We determine the pressure at which the volume per atom of HgSnPb3S5 (I4mm) reaches 24.66 Å³ to within 0.07 Å³, using vdW-DF-cx calculations in SIESTA. The search is restricted to the discrete settings 0, 1, 2 and 4 GPa.

Starting at 0 GPa, we obtain 25.08 Å³.

The result to date is too high. It is established that pressure lowers the volume per atom, so the search continues with 1 GPa, for which a value of 24.67 Å³ is obtained.

The result agrees with 24.66 Å³ to within the tolerance, so the search ends here, after two runs in total.